## Determination of the biaxial strain in the (0001) plane at which MgGaInO4 (R3m) attains a specified in-plane stress

Which biaxial strain in the (0001) plane gives MgGaInO4 (R3m) an in-plane stress of -2.34 GPa, to a tolerance of 0.50 GPa? Runs with LDA in VASP settle the question. The available runs are limited to the settings -1.6, -0.8, +0.8 and +1.6 %.

The initial run is made at +0.8 % and gives 2.28 GPa.

The search has so far produced a value that is too high. Because more stretching needs more tensile stress, it proceeds to -1.6 %, where the result is -5.03 GPa.

From the last two runs, a linear estimate puts the target at about -0.72 %. At -0.8 %, the nearest setting to this, the result is -2.45 GPa.

This falls within the tolerance of the target, so the search ends.